Task: among 14 crystals of four elements, find one with a volume per atom of 29.2 Å³, within 0.8 Å³. Method: r2SCAN. Program: VASP. One candidate per run. The candidates, with their known mean atomic mass:

```
candidate	structure	mean atomic mass (u)
Al3B2As3P2	R3m	38.9
LaTaPb2O6	C2/m	83.0
Al4Ga3InN8	Cm	34.0
Lu2CoRu5B4	Cmmm	79.8
Mg2Hg2SeS3	P3m1	78.1
Pb6Te3Se2S	Cm	151.3
Al6Sb2As3P	Pm	55.1
MgCd3SeS3	R3m	67.1
GaIn2BSb4	Pm	99.7
CsLaTi2O6	P4/mmm	46.4
Si4Ge4PbC	R3m	62.2
LaLuBiSb	R3m	161.2
MgGeSbAs	Ama2	73.4
Sr2ZrHfO6	Fm-3m	54.1
```

Among crystals of four elements, a higher mean atomic mass mostly goes with a larger volume per atom, according to earlier results. We use this to choose the next candidate.

Start with Lu2CoRu5B4. The run gives 12.5 Å³.

Too low. So the next candidate has a higher mean atomic mass. This is LaLuBiSb, at 161.2 u. Result: 32.4 Å³.

A straight line through the last two results puts the target at a mean atomic mass of about 148.1 u. Of the candidates left, Pb6Te3Se2S comes nearest with 151.3 u, and it gives 31.6 Å³.

This is too high. The next choice is GaIn2BSb4, whose mean atomic mass is lower, at 99.7 u. It gives 29.0 Å³.

This crystal is the one sought. The search ends.